We want to find the biaxial strain in the (001) plane at which TiO2 (I4_1/amd) attains a volume per atom of 11.81 Å³, to within 0.02 Å³. This is done with a series of calculations using PBE in GPAW. The settings available for the runs are limited to -1, 0, +1 and +2 %.

At +2 %, the initial run gives a value of 11.86 Å³. The result up to this point is too high. It is known that stretching a crystal usually gives it more volume, so the setting has to be shifted accordingly, and with 0 % the calculation gives 11.72 Å³. From the last two points, a straight line hits the target at about +1.3 %. Running at +1 %, as close as the settings allow, yields 11.78 Å³. The search ends without a suitable setting. The results for the neighbouring settings +1 % and +2 % lie on either side of the target of 11.81 Å³, but neither falls within the tolerance. The closer of the two is +1 %, with 11.78 Å³, and a straight line between the two results would reach the target at about +1.4 %.